Using PBE in the unnamed plane-wave code, we search for the strain along [11-20] under uniaxial stress at which the mean nearest-neighbour distance of GaN (wurtzite) equals 1.9689 Å, give or take 0.0005 Å. Calculations are available only at -1.2, 0, +1.2 and +2.4 %, so the answer has to be one of these settings.

We begin at 0 % and obtain 1.9673 Å. Because stretching a crystal usually moves its atoms apart and the current value is too low, the search moves to +1.2 %. The result there is 1.9687 Å. This is within the tolerance, so the search ends here.